Calculations with Stillinger-Weber in LAMMPS 22 Jul 2025 were used to find, among 11 crystals of space group Cm that contain selenium, one whose minimum optical phonon frequency is 41.8 cm⁻¹, within 2.0 cm⁻¹. One candidate was calculated at a time. For each candidate the bulk modulus was known beforehand from earlier calculations, as shown in the following table.

<table>
<tr><th>candidate</th><th>bulk modulus (GPa)</th></tr>
<tr><td>ZnCd5SeS5</td><td>63</td></tr>
<tr><td>Cd5SeS4</td><td>59</td></tr>
<tr><td>Cd5HgSeS5</td><td>61</td></tr>
<tr><td>Cd6HgTe6Se</td><td>44</td></tr>
<tr><td>Cd7Te5SeS</td><td>46</td></tr>
<tr><td>ZnCdHgSe3</td><td>56</td></tr>
<tr><td>Cd6TeSe5</td><td>51</td></tr>
<tr><td>Zn3CdSeS3</td><td>79</td></tr>
<tr><td>Cd4HgSe5</td><td>53</td></tr>
<tr><td>Zn5SeS4</td><td>82</td></tr>
<tr><td>Cd7HgSe8</td><td>53</td></tr>
</table>

For crystals of space group Cm that contain selenium, a higher bulk modulus has been found in earlier results to go mostly with a higher minimum optical phonon frequency. The choice was guided by this. The first candidate taken was ZnCdHgSe3, and its minimum optical phonon frequency came out as 68.0 cm⁻¹. Too high a result was obtained, and the next candidate, Cd6HgTe6Se, was picked for its lower bulk modulus of 44 GPa. Its result is 43.2 cm⁻¹. This crystal is therefore the one that was looked for, and the search was ended there.